Using PBE in VASP 6.6.1, the minimum direct gap is calculated for one candidate after another, in order to find which of 15 films that contain nitrogen reaches 1.76 eV within 0.10 eV.

For each candidate, the mean nearest-neighbour distance has already been calculated. The values are as follows.

```
candidate          crystal structure                     film  mean nearest-neighbour distance (Å)
Al3GaIn2N6(10-10)               P31m                    9.9 Å                               1.9172
AlGa2As2N(010)                  Imm2                    7.7 Å                               2.1873
Y2Sc3N5(010)                    Immm                    4.7 Å                               2.1772
Al2Ga2PN3(110)                  Fmm2                    7.2 Å                               1.9213
LaTaN2F2(110)                 Cmc2_1                    3.7 Å                               2.0417
YScN2(100)                    P4/nmm                    6.7 Å                               2.1606
LuN(001)                   rock salt                    7.1 Å                               2.3054
BN(110)                  zinc blende                   16.6 Å                               1.5454
AlGa2P2N(010)                      –    7 Å, P at the surface                               2.0483
YSc2GaIn2N6(110)                   –  10 Å, Ga at the surface                               2.1602
Ca3BN3(110)                   P4/mmm                    5.1 Å                               1.8806
Ga2AsN(11-20)                    R3m                    7.3 Å                               2.0657
Ga2PN(11-20)                     R3m                    7.1 Å                               2.0303
B3AsN2(100)                     Imm2                    8.6 Å                               1.6295
Al5B5Sb2N8(11-20)                  –   7 Å, Sb at the surface                               1.6871
```

The choice is guided by earlier results for films that contain nitrogen: where the mean nearest-neighbour distance is larger, the minimum direct gap mostly takes a smaller value.

The search begins with Al2Ga2PN3(110). Its minimum direct gap is calculated to be 0.78 eV. The result lies below the target. The next choice is therefore Al5B5Sb2N8(11-20), whose mean nearest-neighbour distance of 1.6871 Å is smaller. Its result is 1.38 eV. To raise the result, the search moves to a smaller mean nearest-neighbour distance: BN(110), with 1.5454 Å, gives 3.00 eV. The last two results, joined by a straight line, point to a mean nearest-neighbour distance of about 1.6539 Å. The nearest candidate left is B3AsN2(100) (1.6295 Å), which gives 1.70 eV. This crystal is therefore the one sought, and the search ends.